To find the strain along [110] under uniaxial stress giving GaSb (I-4m2) a density of 7.019 g/cm³ (tolerance 0.004 g/cm³), a series of PBEsol calculations was carried out in VASP. Runs can be carried out at -2.25, -1.5, -0.75 and 0 %, and nowhere in between.

The initial calculation, at 0 %, returns 6.960 g/cm³.
At this stage the result is too low. It is known that stretching a crystal usually lowers its density, so the search moved to -0.75 %, which gave 6.992 g/cm³.
A straight line through the last two runs reaches the target at about -1.38 %. The nearest available setting is -1.5 %, which gives 7.021 g/cm³.
This meets the target within the tolerance, so the search is complete after three runs.

For reference, the runs are summarised here in the sequence in which they were made.

```
strain (%)  density (g/cm³)
0                     6.960
-0.75                 6.992
-1.5                  7.021
```